# Finding the pressure that gives In4SbAsP2 (P-4m2) a set maximum zone-centre phonon frequency without LO shift

We want the pressure at which the maximum zone-centre phonon frequency without LO shift of In4SbAsP2 (P-4m2) reaches 309.03 cm⁻¹, within 2.00 cm⁻¹. MACE-MPA-0 calculations in MACE answer this. We can run the calculation only at 0, 2, 4, 6 and 8 GPa.

At 8 GPa the calculation gives 342.18 cm⁻¹. The first run used a setting at one end of the range and gave a value that is too high. Only settings on one side remain. The next run therefore uses 6 GPa, which gives 332.92 cm⁻¹. The last two runs give a linear estimate of about 0.8 GPa. We choose 0 GPa, the closest setting, and find 296.44 cm⁻¹. A straight line through the last two runs reaches the target at about 2.1 GPa. The nearest available setting is 2 GPa. It gives 309.78 cm⁻¹. That is close enough to 309.03 cm⁻¹, and we stop here after four runs.